Calculations with PBE in VASP were performed for one candidate at a time, to identify which of 10 crystals of space group Cmmm has a mean nearest-neighbour distance of 1.956 Å within 0.030 Å.

For all candidates, the mean atomic mass is already known and is given in the following table.

| candidate | mean atomic mass (u) |
|---|---|
| HfTi3S8 | 48.2 |
| La2TaAlO7 | 54.3 |
| SnTeO4 | 51.7 |
| AlIn3N4 | 53.4 |
| HfTiO4 | 48.4 |
| GeSnO4 | 42.6 |
| KScBr4 | 67.3 |
| La2LuAl3O9 | 45.2 |
| ZrTiSi2 | 48.8 |
| TiIrO4 | 50.7 |

The choice of candidates relied on earlier results for crystals of space group Cmmm, in which the mean nearest-neighbour distance is mostly larger where the mean atomic mass is higher.

1. The calculation for La2TaAlO7, taken first, yields 2.127 Å.
2. Too high. Moving to a lower mean atomic mass, the next candidate is TiIrO4 (50.7 u), which yields 1.991 Å.
3. A straight line through the last two results puts the target at a mean atomic mass of about 49.8 u. Of the remaining candidates, ZrTiSi2 (48.8 u) comes nearest and gives 2.649 Å.
4. The result for ZrTiSi2 moved away from the target, contrary to the rule of thumb, so the mean atomic mass alone does not determine the outcome. The search was continued. Since the value exceeds the target, GeSnO4 was taken next because of its lower mean atomic mass of 42.6 u. The result is 1.952 Å.

This crystal meets the criterion, and the search stops here.